We look for the biaxial strain in the (001) plane at which Zn2SeS (P-4m2) has a mean nearest-neighbour distance of 2.388 Å, within 0.002 Å. The runs use r2SCAN+D3(BJ) in GPAW 26.7.0. Admissible settings: 0, +1.5, +3 and +4.5 %. No intermediate values can be computed.

At 0 %, the first run yields 2.356 Å.

The current result is too low. It is known that stretching a crystal usually moves its atoms apart. The search therefore moves to +1.5 %, which yields 2.366 Å.

A straight line through the last two runs reaches the target at about +4.8 %. The nearest available setting is +4.5 %, which gives 2.387 Å.

The tolerance is met, so no further run is needed.